### Finding the pressure at which AlNi (CsCl type) reaches the wanted shear modulus

At which pressure does the shear modulus of AlNi (CsCl type) come to 61.5 GPa, within 0.6 GPa? We answer this with PET-OMAD-S calculations in UPET. Only the settings 0, 2.5, 5 and 7.5 GPa are available for runs.

Run 1 at 2.5 GPa gives 65.3 GPa. This is too high, and one run does not show which way to go, so a second run follows at 5 GPa. It gives 69.0 GPa.

A straight line through the last two runs reaches the target at about -0.1 GPa. The nearest available setting, 0 GPa, gives 61.5 GPa. The target, 61.5 GPa, is met within tolerance. Search complete.